Searching among crystals that contain germanium for a chosen density

The task is to find, among 12 crystals that contain germanium, one with a density of 7.79 g/cm³, give or take 0.30 g/cm³. Candidates are calculated one by one with PET-OMat-S in UPET 0.3.1.

What we do know beforehand is the mean atomic mass of every candidate, as follows.

| candidate | structure | mean atomic mass (u) |
|---|---|---|
| CdNi4Ge | P-6m2 | 70 |
| Co3Ge2 | P-6m2 | 64 |
| Zr2Hf4Ni3Pt3Ge6 | Pmm2 | 116 |
| Si2GeO6 | C2 | 25 |
| Si3Ge2C | I-4m2 | 40 |
| Ge2SnTe2Se | Cm | 100 |
| HfTiSiGe | P2_1/m | 82 |
| Co4SiGe | Pmc2_1 | 56 |
| Ta5Nb5Ge6 | Cm | 113 |
| SiGeC | Imm2 | 38 |
| ZrSiGe | C2/c | 64 |
| Mn8Co4Si3Ge | P-43m | 52 |

Looking at earlier results for crystals that contain germanium, a higher mean atomic mass generally comes with a higher density. This trend, limited to crystals that contain germanium, shapes the search.

1. For Si2GeO6, the first crystal calculated, the density is 3.04 g/cm³.
2. Since the value is below the target, a crystal with a higher mean atomic mass comes next. HfTiSiGe, whose mean atomic mass is 82 u, yields 8.11 g/cm³.
3. A straight line through the last two results puts the target at a mean atomic mass of about 78 u. The nearest of the remaining candidates is CdNi4Ge, at 70 u, and it gives 9.03 g/cm³.
4. Contrary to the rule of thumb, CdNi4Ge takes us further from the target, a reminder that the mean atomic mass is not the whole story. We carry on. To bring the value down, the next choice has a lower mean atomic mass: Mn8Co4Si3Ge, at 52 u, giving 7.63 g/cm³.

With that result, the search has found its crystal, after four runs.